This experiment searches 15 crystals that contain lead for a maximum zone-centre phonon frequency without LO shift of 740.6 cm⁻¹, allowing 100.0 cm⁻¹ either way. Each candidate is calculated separately with rVV10, using the unnamed code.

Before the search starts, the volume per atom of the candidates is already available from earlier calculations. The values are collected here.

```
candidate        structure  volume per atom (Å³)
AgPbSeBr            P4/nmm                  37.6
PbH22C16Br6N2F2        P-1                  12.4
PbBiAsI2             P-6m2                  45.2
ZnPbSe2               P3m1                  30.7
Pb3I5Br               P3m1                  41.7
SnPb2I6              P-3m1                  42.2
Pb2TeO               P-4m2                  27.6
PbH9C3Cl            P2_1/m                  11.6
ZnPbSe2             P6_3mc                  28.3
HgPbSe2               P3m1                  35.3
SiPbTeC                R3m                  27.4
CoPbH3                Cmcm                  11.7
ZnPbS2              P6_3mc                  24.8
ScPbAsBr2            P-6m2                  37.9
SnPbO2                P4mm                  19.6
```

A guide for the search comes from earlier results for crystals that contain lead. Within this group, a larger volume per atom mostly goes with a lower maximum zone-centre phonon frequency without LO shift.

We start with SnPb2I6. Its maximum zone-centre phonon frequency without LO shift comes out as 136.9 cm⁻¹. Since the value is too low, the next crystal should have a smaller volume per atom. The choice is HgPbSe2, at 35.3 Å³, and it yields 160.9 cm⁻¹. Because the last result falls short of the target, ZnPbSe2 (P6_3mc) is taken next for its smaller volume per atom of 28.3 Å³. Its result is 218.4 cm⁻¹. The value is too low, so the search turns to a smaller volume per atom: ZnPbS2, at 24.8 Å³, gives 331.3 cm⁻¹. The straight line through the two latest results reaches the target at a volume per atom near 12.1 Å³, so PbH22C16Br6N2F2, at 12.4 Å³ the nearest remaining choice, is calculated next. It gives 3177.9 cm⁻¹. A linear estimate from the last two results places the target near a volume per atom of 23.0 Å³. The closest remaining candidate is SnPbO2, with 19.6 Å³, which yields 413.2 cm⁻¹. The search ends here without a match. From the results so far and the rule that guided the search, the wanted crystal should have a volume per atom between 12.4 Å³ and 19.6 Å³, but none of the untried candidates falls in that range. The closest result was that of SnPbO2, with 413.2 cm⁻¹.